For Zn2GaCuTe4 (I-42m), the minimum direct gap should reach 1.082 eV, within 0.008 eV. The biaxial strain in the (100) plane needed is found with r2SCAN in the unnamed code. Calculations are available only at -1.6, -0.8, 0, +0.8 and +1.6 %.

A first run at 0 % yields 1.131 eV. The value is too high. With one run the direction is unknown, so a second is made at -0.8 %, giving 1.150 eV. Through the last two results, a straight line meets the target at about +2.06 %, so the next run is at +1.6 %. It gives 1.009 eV.

With the target bracketed by 0 % and +1.6 %, the next run, at +0.8 %, gives 1.086 eV. The search therefore ends, since the result is within the tolerance. By interpolation, the value 1.082 eV itself lies at about +0.842 %.